Which of the crystals that contain aluminium has the wanted formation energy

Here we look for a crystal among 9 crystals that contain aluminium with a formation energy of 0.130 eV/atom, within 0.020 eV/atom, calculating the formation energy with PET-OMat-S in UPET 0.3.1 candidate by candidate.

Earlier calculations already give the mean nearest-neighbour distance for every candidate, as listed here.

```
candidate,structure,mean nearest-neighbour distance (Å)
Al3Co2Cu,C2/m,2.483
Al5SbAs2P2,Imm2,2.466
Al4SbAsP2,Pmm2,2.453
SrAl3Ga,Cmme,2.803
Al3Cu2Sn,Fmm2,2.611
Nb6AlSn,Pm-3,2.650
AlFe6AsN2,I-42m,2.012
Sc3Al3B2N8,Pm,1.794
Al4GaIn3,Pm,2.886
```

The choice here is guided by earlier results for crystals that contain aluminium, where a larger mean nearest-neighbour distance has mostly come with a higher formation energy.

First up is Al3Co2Cu, with a result of -0.220 eV/atom. That is too low, so the next candidate has a larger mean nearest-neighbour distance: Al4GaIn3, with 2.886 Å. It gives 0.124 eV/atom. The result falls within the tolerance, so this crystal is the answer and no more candidates need checking.